**Finding the biaxial strain in the (010) plane that gives MgZn2CdS4 (Amm2) a target mean nearest-neighbour distance**

The task is to find the biaxial strain in the (010) plane at which the mean nearest-neighbour distance of MgZn2CdS4 (Amm2) reaches 2.4263 Å, within 0.0010 Å. Each run is a PET-OMat-S calculation in UPET 0.3.1. The set of permitted settings is limited to 0, +1.2, +2.4 and +3.6 %.

A first calculation at +1.2 % gives 2.4162 Å.

The result is too low, and because stretching a crystal usually moves its atoms apart, the search moves to +3.6 %. This run gives 2.4365 Å.

The linear estimate from the last two runs is about +2.4 %. The run at +2.4 %, the closest available setting, gives 2.4262 Å.

With this result inside the tolerance, the workflow finishes after three runs.